Exercise: choosing from crystals with the zinc-blende structure by minimum direct gap

We searched among 10 crystals with the zinc-blende structure for one with a minimum direct gap of 3.1 eV, within 0.2 eV, calculating the minimum direct gap of one candidate at a time with PBE0 in VASP. Before these calculations, the crystal structures had been relaxed with PBE. We already had the mean atomic mass for all candidates, as shown in the table.

<table>
<tr><th>candidate</th><th>mean atomic mass (u)</th></tr>
<tr><td>ZnO</td><td>41</td></tr>
<tr><td>BeO</td><td>13</td></tr>
<tr><td>ZnSe</td><td>72</td></tr>
<tr><td>CdS</td><td>72</td></tr>
<tr><td>AlSb</td><td>74</td></tr>
<tr><td>MgSe</td><td>52</td></tr>
<tr><td>InAs</td><td>95</td></tr>
<tr><td>CdTe</td><td>120</td></tr>
<tr><td>AlN</td><td>20</td></tr>
<tr><td>InSb</td><td>118</td></tr>
</table>

For crystals with the zinc-blende structure, earlier results indicated that a higher mean atomic mass mostly went with a smaller minimum direct gap. We used this to choose among the candidates.

The search started with InSb. Its minimum direct gap was 0.7 eV. The value lay below the target, so the search moved to a lower mean atomic mass. For InAs, with 95 u, the calculation gave 0.8 eV. The last value fell short of the target, so ZnSe, with its lower mean atomic mass of 72 u, was calculated next, giving 3.0 eV. This crystal met the target within the tolerance, and the search ended after three runs.